Target: transverse strain of CoNi2PdGe4 (Pm) equal to -0.3 % (tolerance 0.1 %). Varied: strain along [100] under uniaxial stress. Method: PBEsol, Quantum ESPRESSO. The data set contains runs at -1.5, -0.75, +0.75 and +1.5 % and at no other settings.

At -0.75 %, the first calculation yields 0.3 %. +1.5 % is chosen next. The value so far is too high, and a crystal that is stretched in one direction usually shrinks across it. The run with +1.5 % gives -0.6 %. A linear estimate based on the last two runs gives +0.75 %. The closest available setting is +0.75 %. It yields -0.3 %. This is within the tolerance, and the search ends.